Problem: 9 crystals that contain gold are candidates for a minimum direct gap of 1.55 eV, within 0.08 eV. We calculate them one by one with WC in SIESTA 5.4.2.

From earlier calculations, the candidates have the following values of formation energy.

| candidate | structure | formation energy (eV/atom) |
|---|---|---|
| AlGaAu2S4 | I-4 | −0.48 |
| ScAuSn | half-Heusler | −0.78 |
| Li2AuAsS4 | P-42m | −0.48 |
| NaSc2AuO4 | C2/m | −2.62 |
| ZnAu2SiS4 | I-4 | −0.39 |
| KAuS | Cmcm | −0.74 |
| BaAu2O2 | I4_1/amd | −1.19 |
| Cu7AuO4 | P2/m | −0.34 |
| CuAuI2 | P3m1 | −0.05 |

Use the trend found earlier for crystals that contain gold: a higher formation energy mostly means a smaller minimum direct gap.

1. The first candidate is ScAuSn, with a minimum direct gap of 1.32 eV.
2. Since the value is too low, BaAu2O2 follows, its formation energy being lower at −1.19 eV/atom. It yields 1.60 eV.

This crystal meets the tolerance and ends the search.